The target is a minimum direct gap of 2.3 eV, with a tolerance of 0.1 eV, and the candidates are 11 crystals that contain phosphorus. Their minimum direct gap is calculated one by one with LAK in VASP. The table below lists the candidates together with their mean atomic mass, which is already known.

| candidate | structure | mean atomic mass (u) |
|---|---|---|
| Al4As3P | Cm | 45.46 |
| Al5As4P | I-4m2 | 46.56 |
| AlP | wurtzite | 28.98 |
| In5As4P | I-4m2 | 90.48 |
| Al2InP3 | P3m1 | 43.62 |
| Al5AsP4 | I-4m2 | 33.37 |
| Ga5As4P | I-4m2 | 67.93 |
| BaZnPF | P4/nmm | 63.17 |
| SiPbP2 | I-42d | 74.31 |
| Mg2P2O7 | C2/m | 20.23 |
| CdSiP2 | I-42d | 50.61 |

Earlier results for crystals that contain phosphorus indicate that a higher mean atomic mass mostly goes together with a smaller minimum direct gap. The choice of candidates was based on this. The search begins with Mg2P2O7, for which the calculation gives 6.7 eV. The value exceeds the target, and the search therefore moves to a higher mean atomic mass. For SiPbP2, with a mean atomic mass of 74.31 u, the result is 0.8 eV. A linear estimate from the two most recent results places the target near a mean atomic mass of 60.56 u. Among the crystals left, BaZnPF, with 63.17 u, is closest and yields 1.1 eV. The value falls short of the target, and the search therefore moves to a lower mean atomic mass. For Al5As4P, with a mean atomic mass of 46.56 u, the result is 2.3 eV. This crystal therefore meets the target of 2.3 eV, and no further candidates need to be examined.